## Selecting a crystal by band gap from among crystals that contain potassium

Among 11 crystals that contain potassium, we look for one whose band gap lies within 0.20 eV of 2.07 eV. The calculations use FLEUR MaX-R8.1 at the PBEsol level, one candidate at a time.

The table below gives the known mean atomic mass of every candidate.

```
candidate	mean atomic mass (u)
K4AgAuSb2 (C2/m)	88.09
KMgSb (P4/nmm)	61.72
K2SeBr6 (Fm-3m)	70.73
K4HgP2 (R-3m)	59.85
KBaHfNbO6 (F-43m)	54.38
KMgF3 (cubic perovskite)	24.08
K4Br2O (I4/mmm)	47.46
KNa3O2 (Pn-3m)	23.34
K2Br3 (R-3c)	63.58
RbKMg2F6 (Fm-3m)	28.72
KAgCl2 (P4/mmm)	54.47
```

For crystals that contain potassium, earlier calculations indicate that a smaller band gap mostly accompanies a higher mean atomic mass. The candidates are ranked accordingly. The calculation for K4HgP2, the first candidate, yields a band gap of 0.98 eV. The last result is short of the target, so the search moves to K4Br2O, which has a lower mean atomic mass (47.46 u). It returns 1.00 eV. Too low. The next choice is KMgF3, whose mean atomic mass of 24.08 u is lower, and it yields 7.14 eV. The result lies above the target. We therefore move to a higher mean atomic mass and try RbKMg2F6 (28.72 u), which gives 7.14 eV. The search ends here without a match. On the basis of the results so far and the rule guiding the search, the wanted crystal should have a mean atomic mass between 28.72 u and 47.46 u, but none of the candidates not yet calculated falls in that range. The closest result was that of K4Br2O, at 1.00 eV.